Here we want to know what share of Se replaced by S brings the volume per atom of Ga2AgAsSe2 (I-4m2) to 22.114 Å³, within a tolerance of 0.100 Å³. Each step is a calculation with WC using SIESTA. In this tutorial, the only settings we can run are 0, 25, 50, 75 and 100 %.

Our first try is at 25 %, and it gives 23.800 Å³.

That is too high. With only one run, we do not yet know which way to go, so a second run is made at 50 %. It gives 23.175 Å³.

From the last two runs, a linear estimate puts the target at roughly 92 %. We take 100 %, the nearest available setting, and obtain 22.069 Å³.

We are now within the tolerance, which ends the search after three runs.